Value of biaxial strain in the (110) plane giving a required in-plane stress for Sr2SnO4 (I4/mmm)

Runs with r2SCAN in VASP determine at which biaxial strain in the (110) plane the in-plane stress of Sr2SnO4 (I4/mmm) comes to −4.13 GPa, within 0.40 GPa. No settings other than -1.6, -0.8, +0.8 and +1.6 % are available for runs.

A first run at +0.8 % yields 1.89 GPa. So far the result is too high, and because more stretching needs more tensile stress, the search moves to −0.8 %: −2.02 GPa.

A straight line through the last two runs reaches the target at about −1.66 %. The nearest available setting, −1.6 %, gives −4.18 GPa. This meets the target within the tolerance. The search ends after three runs.